Runs with r2SCAN in the unnamed plane-wave code were carried out on SnO2 (I4_1/amd) to find the biaxial strain in the (001) plane that gives a minimum direct gap of 2.682 eV, within 0.009 eV. Only the settings -1.2, 0, +1.2 and +2.4 % are available for the runs.

A first run was made at 0 %, giving 2.747 eV. This value is too high, and from a single run the direction of the correction cannot be told, so a second run was made at +1.2 %. It gave 2.684 eV. As the target is reached within the tolerance, the search is stopped. Two runs were made in all.